Finding the share of Zn replaced by Cu that gives Zn5CdTeSe5 (Cm) a chosen distance to the site's neighbours

Our task is to find the share of Zn replaced by Cu at which Zn5CdTeSe5 (Cm) has a distance to the site's neighbours of 2.428 Å, within 0.002 Å. Calculations with r2SCAN, run in the unnamed plane-wave code, will answer it. Only the settings 0, 6.67, 10 and 20 % are open to calculation, and no values in between can be tried.

Starting at 10 %, we find 2.425 Å. The value is too low, but from one run we cannot tell the direction. So we try 20 %, which gives 2.420 Å.

By a straight-line estimate from the two latest runs, we need about 4.0 %. The closest setting is 6.67 %, which gives 2.429 Å. This is within the tolerance, and the search ends here after three runs.